To find the pressure that gives ZrTiO4 (P-4m2) a change in volume per atom of -2.294 % (within 0.200 %), I ran SIESTA 5.4.2 with PBE at several settings. Keep in mind that the settings are limited to 2, 4, 6 and 8 GPa.

I began with a run at 8 GPa. It came out at -4.532 %.

The value from the first run was too low, and that run already used an extreme setting. So the search can only go one way. 6 GPa comes next and gives -3.513 %.

A linear estimate from the last two runs puts the target near 3.6 GPa. I used 4 GPa, the closest setting available. The result was -2.425 %.

So 4 GPa does it, with -2.425 %. In total I needed three runs.